To find which of 15 crystals that contain boron reaches a mean nearest-neighbour distance of 1.7906 Å within 0.0300 Å, calculations with PBE in VASP are made candidate by candidate. The table below lists the mean atomic mass, already known, for each candidate.

| candidate | structure | mean atomic mass (u) |
|---|---|---|
| Al2InBN4 | Pmm2 | 29.5 |
| CuBS2 | I-42d | 34.6 |
| InB3Sb4 | Pm | 79.3 |
| B2SbAs | P-4m2 | 54.6 |
| FeCoB2 | Pmn2_1 | 34.1 |
| NaPt3B | P6/mmm | 123.8 |
| In2B2AsN3 | Pmm2 | 46.0 |
| Hf2Nb4B3C2 | C2 | 71.4 |
| Al7BN8 | Pm | 19.5 |
| MnAl2B6 | R-3m | 19.3 |
| V2B3 | Cmcm | 26.9 |
| Al2B3P2N3 | Cm | 19.0 |
| LaRu3B2 | P6/mmm | 77.3 |
| AlAgB4C4 | P2/m | 22.6 |
| Al3Ga2BSb6 | P3m1 | 80.1 |

Since earlier results for crystals that contain boron show a higher mean atomic mass mostly going with a larger mean nearest-neighbour distance, the candidates are chosen accordingly.

1. The first candidate is FeCoB2, and its mean nearest-neighbour distance comes out as 1.9602 Å.
2. Too high a result calls for a lower mean atomic mass, and Al2B3P2N3, with 19.0 u, gives 1.7186 Å.
3. By a linear estimate from the last two results, the target corresponds to a mean atomic mass of about 23.5 u. The closest remaining candidate, AlAgB4C4 at 22.6 u, gives 1.6864 Å.
4. The result for AlAgB4C4 went the wrong way, which shows that the mean atomic mass is not the only thing that counts. The search continues from here. Since the result is too low, the next candidate has a higher mean atomic mass. This is Al2InBN4, at 29.5 u, and it gives 1.7704 Å.

Since this is within the tolerance of the target value, this crystal is the one that was looked for, found after four runs.